Out of 12 crystals of space group R-3m, one with a maximum zone-centre phonon frequency without LO shift of 547 cm⁻¹ is wanted, within 20 cm⁻¹. The maximum zone-centre phonon frequency without LO shift of each candidate is calculated separately, with SevenNet-l3i5 in SevenNet 0.13.0.

The following table gives the mean atomic mass of every candidate. These values are known beforehand.

<table>
<tr><th>candidate</th><th>mean atomic mass (u)</th></tr>
<tr><td>CsBiF4</td><td>69.6</td></tr>
<tr><td>CrAuO2</td><td>70.2</td></tr>
<tr><td>Co2Ni2RuSi10</td><td>41.1</td></tr>
<tr><td>Al4C3</td><td>20.6</td></tr>
<tr><td>KBiF4</td><td>54.0</td></tr>
<tr><td>RbBiF4</td><td>61.7</td></tr>
<tr><td>AlGa4N5</td><td>37.6</td></tr>
<tr><td>Y2Sc3N5</td><td>38.3</td></tr>
<tr><td>Zr3Hf2CN4</td><td>69.9</td></tr>
<tr><td>NbAlO2</td><td>38.0</td></tr>
<tr><td>K4HgP2</td><td>59.8</td></tr>
<tr><td>Sc3AlCd2O8</td><td>36.8</td></tr>
</table>

Among crystals of space group R-3m, a higher mean atomic mass has mostly gone together with a lower maximum zone-centre phonon frequency without LO shift in earlier results, and the search uses this to choose the next candidate.

We start with Zr3Hf2CN4, which gives 581 cm⁻¹. That is too high. A candidate with a higher mean atomic mass is needed, so CrAuO2 (70.2 u) comes next and gives 560 cm⁻¹. This crystal meets the requirement, and the search ends here.